**Determination of the strain along [001] under uniaxial stress at which Mg2AsP7 (P1) attains a prescribed volume per atom**

For Mg2AsP7 (P1), the strain along [001] under uniaxial stress is sought at which the volume per atom amounts to 19.691 Å³, with a tolerance of 0.010 Å³. Calculations with HSE06 in VASP serve to find it. The settings open to calculation are restricted to -3, -2, -1 and 0 %.

The starting point is 0 %, for which 19.986 Å³ is found. Because the current result is too high and stretching a crystal usually gives it more volume, the search proceeds to −2 %. The value found there is 19.791 Å³. A linear estimate from the last two runs places the target at about −3.0 %. The run is therefore made at −3 %, the nearest available setting, and yields 19.693 Å³. With this result the target of 19.691 Å³ is reached within the tolerance, and the search is ended.